Which of 8 crystals of space group Imm2 has an entropy at 298 K of 18.1 J/(K·mol of atoms), within 0.5 J/(K·mol of atoms)? The entropy at 298 K is calculated with PBEsol in Quantum ESPRESSO 7.5, one candidate at a time.

Earlier calculations have given the mean nearest-neighbour distance for every candidate. These values are collected below.

```
candidate  mean nearest-neighbour distance (Å)
AlB2P3                                   2.032
Sc3AlN4                                  2.043
BaSrLi2P2                                2.761
Al2BP3                                   2.113
B3P2N                                    1.714
Mg4H5F3                                  1.952
B3Sb2As                                  2.136
SiGe                                     2.376
```

In earlier results for crystals of space group Imm2, the mean nearest-neighbour distance and the entropy at 298 K mostly rise together: a larger mean nearest-neighbour distance is accompanied by a higher entropy at 298 K. The choice of candidates follows this trend. The first candidate is AlB2P3, and its entropy at 298 K comes out as 14.2 J/(K·mol of atoms). As the value lies below the target, B3Sb2As is selected, having a larger mean nearest-neighbour distance of 2.136 Å. It gives 19.1 J/(K·mol of atoms). By a straight line through the last two points, the target lies near a mean nearest-neighbour distance of 2.115 Å. Al2BP3, with 2.113 Å, comes closest and gives 17.9 J/(K·mol of atoms). The crystal looked for is thus identified, its result matching the target of 18.1 J/(K·mol of atoms).